GaCuO2 (P6_3/mmc): search over biaxial strain in the (0001) plane for a target density

Goal: a density of 6.40 g/cm³ for GaCuO2 (P6_3/mmc), within 0.01 g/cm³, by tuning the biaxial strain in the (0001) plane. Calculations: r2SCAN in the unnamed code. My runs have to be done at one of -1, 0, +1 and +2 %.

The first run, at 0 %, gives 6.30 g/cm³. The current value is too low, and stretching a crystal usually lowers its density. That points me to -1 %, which came out at 6.40 g/cm³. Good enough: the result is within tolerance, and I made two runs in total.